## Finding the biaxial strain in the (100) plane at which SnO2 (rutile) reaches a target volume per atom

Calculations with PBEsol in Quantum ESPRESSO 7.5 are used to determine the biaxial strain in the (100) plane at which the volume per atom of SnO2 (rutile) equals 12.194 Å³, within a tolerance of 0.010 Å³. Each run must use one of the following settings: -1, 0, +1 and +2 %.

At -1 %, the calculation yields 12.105 Å³.

Because the current value is too low and stretching a crystal usually gives it more volume, the setting is moved accordingly. The run at +1 % gives 12.268 Å³.

The last two runs suggest, by a linear estimate, a setting of about +0.1 %. The closest one available is 0 %, and it yields 12.188 Å³.

This agrees with the target of 12.194 Å³ within the tolerance, which concludes the search after three runs.